The search covers 13 crystals that contain tin and seeks a longitudinal speed of sound of 3.86 km/s, within 0.20 km/s. The longitudinal speed of sound of each candidate is calculated separately with PET-MAD-S 1.6 in UPET. The table below lists the mean nearest-neighbour distance of every candidate, taken from earlier calculations.

```
candidate           mean nearest-neighbour distance (Å)
Ge2SnN4 (R3m)                                      1.98
Hg2GeSnSb3P (P1)                                   2.55
BaPtSn (P2_13)                                     2.82
BeAg2SnSe4 (I-42m)                                 2.40
Cu3AuSn4 (C2)                                      2.60
Ge4Sn3Te7 (C2/m)                                   2.99
K2SnI6 (Fm-3m)                                     3.14
CuPdSnSb (P3m1)                                    2.68
Si11Sn (P3m1)                                      2.38
Ge3Sn (P-4m2)                                      2.54
Ni3Sn2P2 (R-3m)                                    2.34
Si21GeSn2 (Cmm2)                                   2.37
Cu3AuPd2Sn6 (R3)                                   2.62
```

Within crystals that contain tin, earlier results link a larger mean nearest-neighbour distance to a smaller value of longitudinal speed of sound in most cases. The candidates are chosen accordingly.

Starting with Si11Sn, the longitudinal speed of sound is found to be 7.29 km/s. Too high a value calls for a larger mean nearest-neighbour distance, so Ge4Sn3Te7 (2.99 Å) follows. It gives 3.47 km/s. From a linear estimate, the target corresponds to a mean nearest-neighbour distance of about 2.93 Å. The search continues with BaPtSn, whose mean nearest-neighbour distance of 2.82 Å is nearest, and obtains 3.15 km/s. Contrary to the rule of thumb, BaPtSn lies further from the target than the previous candidate. Other factors besides the mean nearest-neighbour distance evidently matter, and the search goes on. Because the result is too low, CuPdSnSb is calculated next. Its mean nearest-neighbour distance of 2.68 Å is smaller, and it yields 3.87 km/s. This crystal matches the target 3.86 km/s, so the search stops here after four runs.